# Screening crystals of space group P3m1 that contain tin for a target maximum zone-centre phonon frequency without LO shift

Among 16 crystals of space group P3m1 that contain tin, which one has a maximum zone-centre phonon frequency without LO shift equal to 436 cm⁻¹, to within 20 cm⁻¹? We answer this by calculating the maximum zone-centre phonon frequency without LO shift of candidates in turn, using PBE in GPAW 26.7.0. Earlier calculations have provided the mean nearest-neighbour distance for every candidate. These are collected in the following table.

```json
[
  {"candidate": "CaGaSnH", "mean nearest-neighbour distance (Å)": 2.19},
  {"candidate": "Ge5Sn7", "mean nearest-neighbour distance (Å)": 2.67},
  {"candidate": "Ge2SnTeSe2", "mean nearest-neighbour distance (Å)": 2.80},
  {"candidate": "SnPb2TeS2", "mean nearest-neighbour distance (Å)": 3.00},
  {"candidate": "Si3Ge2Sn", "mean nearest-neighbour distance (Å)": 2.46},
  {"candidate": "Si5Sn", "mean nearest-neighbour distance (Å)": 2.40},
  {"candidate": "SiSn", "mean nearest-neighbour distance (Å)": 2.54},
  {"candidate": "ZnSnTeSe", "mean nearest-neighbour distance (Å)": 2.67},
  {"candidate": "Cd3SnSe2S2", "mean nearest-neighbour distance (Å)": 2.64},
  {"candidate": "GeSnPb2", "mean nearest-neighbour distance (Å)": 2.83},
  {"candidate": "SnPb2SeS2", "mean nearest-neighbour distance (Å)": 2.97},
  {"candidate": "HgSnAsN", "mean nearest-neighbour distance (Å)": 2.29},
  {"candidate": "Si2Ge3Sn3", "mean nearest-neighbour distance (Å)": 2.56},
  {"candidate": "Si2GeSn3", "mean nearest-neighbour distance (Å)": 2.57},
  {"candidate": "ZnSnN2", "mean nearest-neighbour distance (Å)": 2.06},
  {"candidate": "Si2GeSnC2", "mean nearest-neighbour distance (Å)": 2.01}
]
```

Previous results for crystals of space group P3m1 that contain tin suggest that a larger mean nearest-neighbour distance generally accompanies a lower maximum zone-centre phonon frequency without LO shift. The choice of candidate is guided by this.

The search opens with HgSnAsN, which gives 528 cm⁻¹. That is too high, so we turn to a crystal with a larger mean nearest-neighbour distance: Si5Sn, whose mean nearest-neighbour distance is 2.40 Å. It gives 478 cm⁻¹. The straight line through the last pair of results reaches the target at a mean nearest-neighbour distance of about 2.49 Å. We therefore take Si3Ge2Sn, whose mean nearest-neighbour distance is 2.46 Å, and find 433 cm⁻¹. So this is the crystal we were seeking, and no further candidates need be examined.